The goal is a basal-plane product of resistivity and mean free path of 14.49 ×10⁻¹⁶ Ω m² for Y (hcp), with a tolerance of 0.04 ×10⁻¹⁶ Ω m², and the setting we vary is the biaxial strain in the (0001) plane. Each run is a PBEsol calculation in the unnamed plane-wave code. We can only run the calculation at a fixed set of settings, namely 0, +0.5, +1 and +1.5 %.

The first run, at +1.5 %, gives 14.90 ×10⁻¹⁶ Ω m². So the opening run was at the edge of the range, and it gave too high a value. There is no room to go further out, which means every remaining candidate is on one side. We take +1 % next and get 14.60 ×10⁻¹⁶ Ω m². Right direction, not far enough. So we continue to +0.5 % and get 14.48 ×10⁻¹⁶ Ω m². At +0.5 %, with 14.48 ×10⁻¹⁶ Ω m², we're within the tolerance, and we can stop after three runs. For exactly 14.49 ×10⁻¹⁶ Ω m², interpolation between the runs gives a setting of about +0.542 %.